## Searching crystals that contain sodium for a wanted band gap

Which crystal should we pick? The candidates are 9 crystals that contain sodium. The goal is a band gap of 0.364 eV, within 0.080 eV. We compute the band gap of each candidate separately, with LDA in GPAW 26.7.0. The table below lists the formation energy for each candidate. These values come from earlier calculations.

| candidate | formation energy (eV/atom) |
|---|---|
| NaAgSe (P4/nmm) | -0.598 |
| NaPbI3 (cubic perovskite) | -0.943 |
| NaLi2P (Heusler) | -0.608 |
| Na3Pb2 (Cmmm) | -0.154 |
| KNaH4N2 (Pm) | -0.503 |
| NaSnN (P6_3mc) | -0.289 |
| Na2LiY3S6 (C2/m) | -2.004 |
| RbNa5S6 (Amm2) | -0.914 |
| NaTi2BiO6 (P4mm) | -2.730 |

We can use a trend seen in crystals that contain sodium. Those with a higher formation energy mostly have a smaller band gap.

We start with KNaH4N2. The result is 1.945 eV. Since the value exceeds the target, the next candidate should have a higher formation energy. This is Na3Pb2, at -0.154 eV/atom, which yields 0.000 eV. Fit a straight line to the last two points. The target falls at a formation energy of roughly -0.219 eV/atom. We pick NaSnN (-0.289 eV/atom), the nearest one left. We get 1.219 eV. The search is over, and it found no match. Keep in mind what the rule told us. The wanted formation energy lies between -0.289 eV/atom and -0.154 eV/atom. Every untried candidate falls outside this range. For reference, Na3Pb2 gave the closest result, 0.000 eV.